### A crystal with a chosen minimum direct gap from among crystals of space group P4/mmm that contain oxygen

Which of 11 crystals of space group P4/mmm that contain oxygen has a minimum direct gap of 1.7 eV, within 0.1 eV? Calculations with PBEsol in GPAW 26.7.0 answer this, one candidate at a time. The formation energy of each candidate is already known from earlier calculations and is listed in the following table.

| candidate | formation energy (eV/atom) |
|---|---|
| LaScAl2O6 | −3.13 |
| TaAlGe2O6 | −2.01 |
| BaSrO2 | −2.62 |
| Y2ScAlO6 | −3.18 |
| CaHf2SnO6 | −2.83 |
| SrSc2ZrO6 | −2.96 |
| BaZr2SnO6 | −2.88 |
| ScTa2AgO7 | −2.29 |
| ScNbPb2O6 | −2.32 |
| Ca2SO | −2.34 |
| CaZrAl2O6 | −2.99 |

Earlier results for crystals of space group P4/mmm that contain oxygen show that those with a higher formation energy mostly have a smaller minimum direct gap. This guides the choice among the candidates.

1. The first candidate is CaHf2SnO6, whose minimum direct gap comes out as 2.8 eV.
2. Since the result exceeds the target, we turn to a higher formation energy and take ScTa2AgO7, with −2.29 eV/atom, which gives 1.7 eV.

That agrees with 1.7 eV within the tolerance, so this crystal is the one we were looking for.